Which of 11 crystals of space group P-3m1 has a density of 1.85 g/cm³, within 0.40 g/cm³? The density was calculated for one candidate at a time with PBE in the unnamed plane-wave code. The known mean atomic masses of the candidates are as follows.

| candidate | mean atomic mass (u) |
|---|---|
| Zn2Pb | 112.65 |
| Li3P2 | 16.55 |
| TiO2 | 26.62 |
| LaAl2Sb2 | 87.28 |
| In | 114.82 |
| Mg2ZnS3 | 35.03 |
| W | 183.84 |
| GeSn5Se6 | 95.00 |
| MgCd2SO2 | 52.20 |
| PdGe6 | 77.46 |
| Ni2Pt | 104.16 |

In earlier results for crystals of space group P-3m1, crystals with a higher mean atomic mass have mostly shown a higher density. This observation is used to choose among the candidates. The first candidate is W, whose density comes out as 18.50 g/cm³. As the result exceeds the target, the search moves to a lower mean atomic mass. The next candidate, Li3P2 (16.55 u), yields 1.74 g/cm³. This is the crystal that was looked for, and the search concludes after two runs.